PBE calculations with SIESTA locate the biaxial strain in the (001) plane giving MnRh (CsCl type) a volume per atom of 14.16 Å³ (tolerance 0.02 Å³). Calculations are available only at -2, -1, 0, +1 and +2 %.

The run at 0 % returns 14.06 Å³. The result so far is too low. Given that stretching a crystal usually gives it more volume, +2 % is run next and yields 14.29 Å³. A linear estimate from the last two runs points to about +0.9 %. We run the nearest setting, +1 %, and obtain 14.17 Å³. The result lies within tolerance, so the search stops after three runs.